## The pressure needed for a target change in volume per atom in Ni3Pd3Si2Ge (P-6)

The question for this entry: at which pressure does the change in volume per atom of Ni3Pd3Si2Ge (P-6) reach −3.44 %, within 0.20 %? We answer it with PBEsol calculations in Quantum ESPRESSO. Calculations can be done at 4, 8, 12 and 16 GPa, and at no other setting.

At 12 GPa the result is −5.09 %. Below target. To learn which way the value moves, we run at 4 GPa as well and obtain −1.85 %. A linear estimate from the last two runs points to about 7.9 GPa. We run at the closest available setting, 8 GPa, and get −3.53 %. That is close enough to −3.44 % to count, so the search ends after three runs.